## Selection by band gap within a set of crystals of four elements

Among 10 crystals of four elements, which one has a band gap of 0.953 eV? The tolerance is 0.080 eV. Candidates are calculated one after another with SOGGA11 in VASP. For each candidate, the formation energy is already available from earlier calculations. These values are collected in the following table.

```
candidate          formation energy (eV/atom)
CuAuPd4Sn2 (Pmmm)                      −0.404
CaAlPO (P6_3mc)                        −1.836
CaAlAsO (P6_3mc)                       −1.773
Cu2GeSnP4 (I-4)                        −0.040
Cd2SiSnP4 (I-4)                        −0.152
TaWSiC (R3m)                           −0.238
CoPt2W2Si4 (P3m1)                      −0.059
CaAlSbO (P6_3mc)                       −1.518
Mg2GeSnP4 (I-4)                        −0.352
CaAlBiO (P6_3mc)                       −1.408
```

Earlier results for crystals of four elements show that those with a higher formation energy mostly have a smaller band gap. This trend guides the choice of candidates.

The first candidate is CoPt2W2Si4. Its band gap comes out as 0.000 eV.

This is too low. A crystal with a lower formation energy is next: CuAuPd4Sn2, with −0.404 eV/atom. It gives 0.000 eV.

The target is higher than this result. A candidate with a lower formation energy is therefore chosen. CaAlBiO, at −1.408 eV/atom, gives 1.001 eV.

This matches the target of 0.953 eV within the tolerance. It is the crystal that was sought.